This search looked for a crystal among 12 crystals of space group Fm-3m that contain oxygen whose effective electron mass came to 0.682 mₑ within 0.020 mₑ, calculating each candidate in turn with PBEsol in CP2K 2026.2. The crystal structures had been relaxed beforehand with r2SCAN.

Earlier calculations had already given the band gap of every candidate. These values were as follows.

```
candidate,band gap (eV)
BaZr2PbO6,2.961
MgPb2TeO6,2.275
ZrTiPb2O6,2.164
TiSnPb2O6,2.463
HfTiPb2O6,2.214
Sr2LiReO6,1.797
Sr2ZrPbO6,2.683
K2WSnO6,2.742
Sr2MgTeO6,2.471
BaSrZr2O6,3.128
LiRePb2O6,1.197
MgSn2TeO6,1.914
```

In earlier results for crystals of space group Fm-3m that contain oxygen, those with a larger band gap had mostly shown a smaller effective electron mass. The candidates were selected on this basis.

MgSn2TeO6 was calculated first and gave 0.476 mₑ. The value lay below the target. LiRePb2O6, with a smaller band gap of 1.197 eV, was calculated next and gave 0.677 mₑ. With this result, the crystal that had been sought was found after two runs.